### The transverse strain of FeNi7 (Cmmm) and the strain along [001] under uniaxial stress needed to reach a given value

For FeNi7 (Cmmm), we look for the strain along [001] under uniaxial stress that brings the transverse strain to -0.32 %, allowing a deviation of 0.06 %, and we do so by running PET-OMat-S calculations in UPET. The only settings at which we can run the calculation are -2.4, -1.2, +1.2 and +2.4 %.

We begin at -2.4 %, where the calculation yields 0.61 %.

To correct a value that is too high, we use the fact that a crystal that is stretched in one direction usually shrinks across it. It points to -1.2 % as the next setting, for which we find 0.31 %.

Fitting a straight line to the last two points, we expect the target at about +1.3 %, so the next run is at +1.2 %, the nearest available setting. It yields -0.32 %.

That falls within the tolerance, so no further runs are needed, and the search is complete after three runs.